# Finding the pressure that gives GaCuO2 (Cmc2_1) a target lattice parameter c

We want to find the pressure at which GaCuO2 (Cmc2_1) has a lattice parameter c of 9.81 Å, to within 0.03 Å, using PET-OMat-S in UPET. Only the settings 0, 2.5, 5, 7.5 and 10 GPa are available for runs, so the search is limited to these.

A first run at 0 GPa comes out at 10.24 Å.

Our current value is too high. Physics points the way here: pressure usually shortens the lattice parameters. Following that, we moved to 2.5 GPa and obtained 10.04 Å.

From a straight line through the previous two points, the target should lie at roughly 5.4 GPa. Running at the nearest setting, 5 GPa, gives 9.90 Å.

Drawing a straight line through the last two results puts the target near 6.6 GPa, so we run at 7.5 GPa, the closest setting available, and get 9.80 Å.

This meets the tolerance, and the search is finished.

The table below lists every run described above, in the order they were carried out.

| pressure (GPa) | c (Å) |
|---|---|
| 0 | 10.24 |
| 2.5 | 10.04 |
| 5 | 9.90 |
| 7.5 | 9.80 |